Which of 9 germanium vacancies has a defect formation energy of 0.449 eV, within 0.070 eV? The defect formation energy is calculated for one candidate at a time, with SevenNet-0 in SevenNet. Earlier calculations give the outward shift of the neighbours of each candidate. The table lists them.

```
candidate  crystal structure                                                defect  mean outward shift of neighbours (Å)
GeSn                   P-3m1  Ge vacancy (next to 1 Ge and 3 Sn), cell of 31 atoms                                -0.383
SiGeSn2                  R3m                          Ge vacancy, cell of 27 atoms                                -0.538
Si5Ge3                    Cm            Ge vacancy (site 2 of 3), cell of 31 atoms                                -0.256
GeO2                  P3_221                          Ge vacancy, cell of 26 atoms                                -0.186
Si5Ge7                    C2  Ge vacancy (next to 2 Ge and 2 Si), cell of 35 atoms                                -0.298
SiGe3Sn2                P3m1  Ge vacancy (next to 1 Ge and 3 Sn), cell of 23 atoms                                -0.376
Si2Ge13Sn               P3m1           Ge vacancy (site 8 of 13), cell of 63 atoms                                -0.403
SiGe2Sn                  R3m  Ge vacancy (next to 1 Si and 3 Sn), cell of 27 atoms                                -0.412
Si7Ge5                    Cm            Ge vacancy (site 2 of 5), cell of 23 atoms                                -0.220
```

For germanium vacancies, those with a larger outward shift of the neighbours mostly have a higher defect formation energy. This guides the choice. The Ge vacancy in Si2Ge13Sn is calculated first. Its defect formation energy is 0.562 eV. This is too high, so we need a smaller outward shift of the neighbours. The Ge vacancy in SiGe2Sn has -0.412 Å. Its result is 0.526 eV. That is too high. So a crystal with a smaller outward shift of the neighbours is next: the Ge vacancy in SiGeSn2, with -0.538 Å. It gives -0.278 eV. Result: no crystal found. The runs so far and the search rule place the outward shift of the neighbours between -0.538 Å and -0.412 Å. No untried candidate lies in that range. The closest value came from the Ge vacancy in SiGe2Sn, with 0.526 eV.